Here the question is which of 14 crystals that contain niobium reaches a density of 7.9 g/cm³ within 0.2 g/cm³, answered by calculating one candidate at a time with PBEsol in VASP 6.6.1.

Each candidate's mean atomic mass, known before the search, is shown below.

```
candidate              mean atomic mass (u)
Ba4HfNb3O12 (Im-3m)                   59.93
BaNbAl2O6 (R32)                       38.02
TiNbW2Si4 (Pmm2)                      77.60
Ta2Nb2P3N (C2)                        81.83
Ba3NbGa3Si2O14 (P321)                 43.23
ZrNbV2Si4 (Pmm2)                      49.79
KSrZrNbO6 (P4_2/mmc)                  40.68
TiNb3 (P4/mmm)                        81.65
NbSn2B (R3m)                          85.28
Sr2ZrNbO6 (P4/m)                      45.54
TiTa3Nb4C4 (P3m1)                     84.20
Nb4AsP3 (Fdd2)                        67.43
Ti2NbC2N (I4mm)                       37.78
NbAlN2 (P3m1)                         36.98
```

For crystals that contain niobium, earlier results indicate that the density is mostly higher where the mean atomic mass is higher. This relation was used to choose candidates.

1. Calculation starts with Nb4AsP3, which gives 7.0 g/cm³.
2. Below target. Next is TiNb3, chosen for its higher mean atomic mass (81.65 u), with the result 7.9 g/cm³.

Hence this crystal is the one being looked for, and no further candidates need to be examined.